At which biaxial strain in the (0001) plane does the density of TiMo3Te4Se4 (P3m1) reach 7.265 g/cm³, within 0.020 g/cm³? To answer this, we ran PBE+D3(BJ) calculations in VASP. The available runs cover -2, -1, 0, +1 and +2 %, and nothing in between or beyond.

The search begins at -1 %, with a result of 7.375 g/cm³. The value so far is too high. Since stretching a crystal usually lowers its density, the next setting to try is +1 %, which gives 7.155 g/cm³. A linear estimate from the last two runs points to about 0.0 %. We use 0 %, the closest setting available, and get 7.262 g/cm³. This is close enough to the target of 7.265 g/cm³, and the search ends after three runs.